# Screening crystals of four elements for a target minimum optical phonon frequency

Calculations with PET-OMAD-S+D3(BJ) in UPET, one candidate at a time, look for a minimum optical phonon frequency of 18 cm⁻¹ within 4 cm⁻¹ among 11 crystals of four elements.

Below are the mean nearest-neighbour distances of all candidates, as calculated earlier.

| candidate | mean nearest-neighbour distance (Å) |
|---|---|
| Cs2Sn2Br3Cl3 (P4mm) | 2.978 |
| Mg2ZnCdSe4 (P3m1) | 2.502 |
| Sc2Ga3InN6 (P-3m1) | 2.153 |
| ScGa2In3P6 (Cm) | 2.412 |
| AlGa2As2P (P3m1) | 2.384 |
| AlGa7As5P3 (Cm) | 2.368 |
| AlGaInN3 (Cm) | 1.932 |
| Mo4Te3Se2S3 (Pm) | 2.475 |
| YScInN3 (Imm2) | 2.267 |
| SbAsTe2Se (P2_1/m) | 2.823 |
| AlB5P3N3 (Cm) | 1.605 |

In earlier results for crystals of four elements, mean nearest-neighbour distances and minimum optical phonon frequencies mostly move in opposite directions: a larger mean nearest-neighbour distance usually means a lower minimum optical phonon frequency. This guides the choice.

First candidate: AlGaInN3, 129 cm⁻¹. The result is too high, which points to a larger mean nearest-neighbour distance. The next candidate is therefore Cs2Sn2Br3Cl3, with a mean nearest-neighbour distance of 2.978 Å, and it gives 17 cm⁻¹. Match found after two runs: this crystal meets 18 cm⁻¹ within tolerance.